The task is to find the strain along [111] under uniaxial stress at which SiSn (zinc blende) has a mean nearest-neighbour distance of 2.624 Å, to within 0.001 Å. The answer is sought through PBE calculations in CP2K. The settings open to calculation are restricted to -1, 0, +1 and +2 %.

At 0 %, the starting point, the result is 2.639 Å.

Given that stretching a crystal usually moves its atoms apart, a value that is too high points towards -1 %. The run at that setting gives 2.624 Å.

The result meets the target within the tolerance, and the search stops here, after two runs.